# Finding the biaxial strain in the (001) plane that gives NbC (rock salt) the wanted volume per atom

The aim is to locate the biaxial strain in the (001) plane for which NbC (rock salt) has a volume per atom of 11.19 Å³, accurate to 0.03 Å³, and VASP 6.6.1 calculations at the PBEsol level serve this purpose. Calculations are available only at 0, +1, +2 and +3 %, so the answer has to be drawn from these settings.

At 0 %, the initial calculation yields 11.00 Å³.

The result so far was too low, and since stretching a crystal usually gives it more volume, the next run used +1 %, which gave 11.19 Å³. This lies within the tolerance, and the search ended there.